# Finding the pressure at which Pd (fcc) reaches a given volume per atom

Our task is to locate the pressure that brings the volume per atom of Pd (fcc) to 14.84 Å³, within 0.02 Å³, by means of r2SCAN+SOC calculations in VASP. Calculations are available only at the following settings: 0, 1.5, 3 and 6 GPa.

The calculation at 6 GPa, our starting point, gives 14.52 Å³. As the value found so far is too low and pressure lowers the volume per atom, the search continues with 3 GPa. The result at this setting is 14.73 Å³. Drawing a straight line through the two most recent points, we expect the target at roughly 1.4 GPa. The closest setting we can use is 1.5 GPa. It gives 14.84 Å³. The result therefore meets the target within the tolerance. In total, three runs were needed.

The runs described above are collected in the following table, in the order in which they were carried out.

| pressure (GPa) | volume per atom (Å³) |
|---|---|
| 6 | 14.52 |
| 3 | 14.73 |
| 1.5 | 14.84 |